The task is to find, among 12 crystals that contain yttrium, one whose maximum zone-centre phonon frequency without LO shift is 603 cm⁻¹ to within 20 cm⁻¹. Each candidate is calculated in turn with PET-OMat-S in UPET.

Before starting, it helps to look at what is already known. The volume per atom of each candidate has been calculated before and is given below.

```
candidate,structure,volume per atom (Å³)
Li4YNbN4,P2/m,10.46
YMgGe,P6_3/mmc,21.82
YSc2N3,P-3m1,12.58
YAlInN3,I4mm,12.41
CsYAg8,C2/m,27.35
Y2CoAg,P4/mmm,21.45
Y4GaN5,R3m,17.13
Y3InC,Pm-3m,23.83
YNbSN2,P-6m2,15.15
Na3SrYSe4,P-43m,32.93
Y2In3BP6,Cm,24.05
Na5YSe2S2,P2_1,26.32
```

Among crystals that contain yttrium, a larger volume per atom has mostly gone with a lower maximum zone-centre phonon frequency without LO shift in earlier results. This tells us where to look first.

Our first calculation is for YAlInN3, with a result of 716 cm⁻¹. That is too high, so we turn to a crystal with a larger volume per atom: YNbSN2, with 15.15 Å³. It gives 778 cm⁻¹. With YNbSN2, the result moved away from the target although the volume per atom pointed the other way. We take this into account and go on. To bring the result down, we pick a crystal with a larger volume per atom, namely YMgGe at 21.82 Å³. The calculation gives 304 cm⁻¹. A straight line through the last two results puts the target at a volume per atom of about 17.61 Å³. Of the candidates left, Y4GaN5 comes nearest, with 17.13 Å³, and it gives 613 cm⁻¹. This crystal is the one we were looking for, since its result lies within the tolerance of the target.